We want to know at which thickness of a film with (110) faces the band gap of AlP (zinc blende) comes to 2.24 eV, give or take 0.06 eV. The calculations were done with PBEsol in the unnamed code. Keep in mind that we can run it at 3.9, 7.7, 11.6 and 15.5 Å, and at no other setting.

The first run was at 15.5 Å, with a result of 1.12 eV.

Next comes 11.6 Å, with a result of 1.16 eV. The reason for this choice is that the first run, at an end of the available settings, gave a value that was too low, which leaves only one side open.

The result moved towards the target but didn't reach it, so I went on to 7.7 Å, which gave 1.33 eV.

That step went the right way but not far enough, so the next run was at 3.9 Å, further on. It gave 2.22 eV.

This result is close enough to 2.24 eV, so no further runs are needed. The search took four runs in total.